**Searching crystals of three elements for a target shear modulus**

Which of these 11 crystals of three elements reaches a shear modulus of 30.15 GPa, to within 3.00 GPa? To find out, we run SevenNet-l3i5 calculations in SevenNet, one crystal after another. Each candidate's volume per atom is known from previous calculations and is listed below.

```
candidate,structure,volume per atom (Å³)
Al3P3N8,P-6,10.9
CsGaS2,C2/c,33.1
NbMnFe4,P-6m2,12.6
GaIn5N6,R3,15.3
ZnCdO2,P-4m2,14.6
TaNb3N4,P2_1/m,11.1
Co2CuPt,P2/m,12.5
VFeSb,half-Heusler,16.2
BaAl2Ga2,C2/m,23.4
Ge5SnN8,Pm,13.4
InAgO2,R-3m,15.5
```

The search draws on a trend seen in earlier results for crystals of three elements: a larger volume per atom mostly comes with a lower shear modulus. We start with TaNb3N4, which gives 97.92 GPa. We need to come down, so we try BaAl2Ga2, whose volume per atom of 23.4 Å³ is larger. The calculation gives 15.10 GPa. That is too low, so we move to a crystal with a smaller volume per atom: VFeSb, at 16.2 Å³. It gives 30.04 GPa. This is the crystal we were looking for, and the search ends here.